In this example we ask which of 13 crystals that contain gallium has a volume per atom of 35.10 Å³, within 0.80 Å³. The volume per atom is calculated for one candidate at a time, using rev-vdW-DF2 in VASP. To guide the search we use the mean atomic mass, which is known for each candidate and shown in the following table.

| candidate | mean atomic mass (u) |
|---|---|
| Ga2TeSe (R3m) | 87 |
| GaBSb2N4 (Pmm2) | 48 |
| GaB7N8 (Imm2) | 16 |
| Ti2GaMo (P4/mmm) | 65 |
| VGaGe2 (R3m) | 66 |
| LiGaI4 (P-4m2) | 97 |
| Li2AlGaI8 (I-42m) | 94 |
| GaInS2 (P6_3mc) | 62 |
| Ga2PN (P4/mmm) | 46 |
| Ga8Te3Se5 (P3m1) | 83 |
| Sc2GaBN4 (Pmm2) | 28 |
| GaTlO2 (P4mm) | 77 |
| Ga2InSbN2 (P3m1) | 67 |

Earlier results for crystals that contain gallium show that those with a higher mean atomic mass mostly have a larger volume per atom. We use this trend to guide our choice.

A first calculation is made for GaTlO2. The result is 18.24 Å³. The result lies below the target. We therefore turn to LiGaI4, which has a higher mean atomic mass of 97 u, and obtain 34.63 Å³. Since the value lies within the tolerance, this is the crystal we set out to find. In total the search required two runs.